Which of 9 crystals of space group Pm that contain selenium has a band gap of 0.42 eV, within 0.03 eV? We calculate the band gap with PBE in SIESTA 5.4.2, one candidate at a time. Before these calculations, the structures had been relaxed with another method, PBEsol. The following table shows the known mean atomic mass of each candidate.

\begin{tabular}{lr}
\hline
candidate & mean atomic mass (u) \\
\hline
Pt4Te2Se3S3 & 114.05 \\
ZrCu2PbSe4 & 92.67 \\
Hg2Pb2TeSe3 & 147.51 \\
Cd2Hg2TeSe3 & 123.81 \\
MgCdCu4Si2Se8 & 67.43 \\
Mg2Hg2TeSe3 & 101.79 \\
Pb2SeSO6 & 62.14 \\
Cd8Se7S & 92.76 \\
Zn2Hg2TeSe3 & 112.06 \\
\hline
\end{tabular}

For crystals of space group Pm that contain selenium, a higher mean atomic mass has mostly gone together with a smaller band gap in earlier results, and this helps us decide which candidate to try.

A first calculation for Pb2SeSO6 gives 2.95 eV. Too high. The next choice is Cd2Hg2TeSe3, with a higher mean atomic mass of 123.81 u, and it yields 0.00 eV. Drawing a straight line through the previous two points, the target should be near a mean atomic mass of 115.03 u. The nearest remaining candidate is Pt4Te2Se3S3, at 114.05 u, which gives 0.00 eV. The value lies below the target. We therefore choose a crystal with a lower mean atomic mass, namely Mg2Hg2TeSe3 (101.79 u), which gives 0.42 eV. With a result this close to 0.42 eV, this crystal is the answer, found after four runs.